Screening films that contain indium for a given surface energy

The aim was to find, among 13 films that contain indium, a crystal whose surface energy is 1.67 J/m² to within 0.04 J/m². Each candidate was calculated separately using MACE-MPA-0+D3(BJ) in MACE.

Earlier calculations provide the mean nearest-neighbour distance for every candidate, as shown in the following table.

```
candidate	crystal structure	film	mean nearest-neighbour distance (Å)
AlIn2Cu3O6(100)	C2/m	21.4 Å	1.898
Ba3In2O6(101)	I4/mmm	12.4 Å	2.266
In2O3(0001)	R-3c	12.1 Å	2.103
In2AsP(11-20)	P3m1	4.3 Å	2.525
Ga2In3As3P2(11-20)	R3m	4.2 Å	2.445
InSb(110)	zinc blende	7.0 Å	2.812
InP(11-20)	wurtzite	8.4 Å	2.525
TaInO4(010)	P2/c	11.6 Å	1.962
AlInAs2(11-20)	R3m	8.4 Å	2.495
Ga3In2As5(010)	Cm	4.1 Å	2.470
In2PN(11-20)	P3m1	5.8 Å	2.226
InS(010)	Pnnm	16.0 Å	2.559
InCuO2(11-20)	R-3m	10.1 Å	1.922
```

For films that contain indium, previous results indicate that the mean nearest-neighbour distance and the surface energy tend to move in opposite directions: where the mean nearest-neighbour distance is larger, the surface energy is mostly lower. This informs the order of candidates.

1. The calculation for Ga3In2As5(010), the first candidate, gives 0.66 J/m².
2. The value is too low. Moving to a smaller mean nearest-neighbour distance, the next candidate was AlIn2Cu3O6(100), with 1.898 Å, and it gave 1.92 J/m².
3. A linear estimate from the last two points places the target near a mean nearest-neighbour distance of 2.011 Å. The closest remaining candidate is TaInO4(010), at 1.962 Å, which yielded 1.07 J/m².
4. A linear estimate from the last two results points to a mean nearest-neighbour distance near 1.917 Å. The closest remaining candidate is InCuO2(11-20), at 1.922 Å, which gives 1.11 J/m².

After four runs, the search has not found a suitable crystal. The results and the guiding rule place the wanted mean nearest-neighbour distance between 1.898 Å and 1.922 Å, yet no candidate left to try lies in that interval. The nearest value came from AlIn2Cu3O6(100), with 1.92 J/m².